Which of 12 crystals of space group C2/m has a formation energy of −2.62 eV/atom, within 0.10 eV/atom? To find out, we run PBEsol calculations in VASP, one candidate per run.

So we start from what earlier calculations give for the mean nearest-neighbour distance of each candidate:

<table>
<tr><th>candidate</th><th>mean nearest-neighbour distance (Å)</th></tr>
<tr><td>Pb5TeSe4</td><td>3.055</td></tr>
<tr><td>Ta5NbRu6</td><td>2.694</td></tr>
<tr><td>LiAlCo2O4</td><td>1.959</td></tr>
<tr><td>LaScAu2O4</td><td>2.057</td></tr>
<tr><td>Mg4SiSnO8</td><td>1.900</td></tr>
<tr><td>CuAu2Sn3</td><td>2.704</td></tr>
<tr><td>In2Cd</td><td>3.137</td></tr>
<tr><td>Ta3WO8</td><td>2.001</td></tr>
<tr><td>Ba4P2ClF</td><td>3.137</td></tr>
<tr><td>Y3Ga2N5</td><td>2.098</td></tr>
<tr><td>NiPtRu2</td><td>2.589</td></tr>
<tr><td>Li2VO2</td><td>1.911</td></tr>
</table>

So for crystals of space group C2/m, earlier results say the mean nearest-neighbour distance and the formation energy mostly rise together. A larger mean nearest-neighbour distance tends to mean a higher formation energy, and we pick on that basis. Starting with Pb5TeSe4, we get a formation energy of −0.50 eV/atom. That is too high, so a crystal with a smaller mean nearest-neighbour distance comes next: Ta3WO8, with a mean nearest-neighbour distance of 2.001 Å. It gives −2.49 eV/atom. If the change between the last two results were linear, the target would sit at a mean nearest-neighbour distance of about 1.932 Å. Among those left, Li2VO2 is closest at 1.911 Å. It gives −1.80 eV/atom. Here the rule of thumb fails, since Li2VO2 ends up further from the target, so something besides the mean nearest-neighbour distance plays a part. To bring the value down, a crystal with a smaller mean nearest-neighbour distance is needed. Mg4SiSnO8, with a mean nearest-neighbour distance of 1.900 Å, gives −2.57 eV/atom. Here we have it: this crystal is the one we wanted.